So, for Sr2TiRuO6 (P4/mmm), we're looking for the biaxial strain in the (001) plane where the density comes out at 5.47 g/cm³, within 0.02 g/cm³. Each run is an optB88-vdW calculation in SIESTA. Our options for the calculation are -3, -1.5, 0, +1.5 and +3 %. Any answer has to be one of these.

The first run, at −3 %, gives 5.94 g/cm³. We are too high at this point. The physics helps here: stretching a crystal usually lowers its density. So we move to 0 %, and that gives 5.71 g/cm³. Put a straight line through the last two results and it crosses the target around +3.1 %. The closest setting on offer is +3 %, which gives 5.48 g/cm³. Close enough to 5.47 g/cm³, and the search ends after three runs.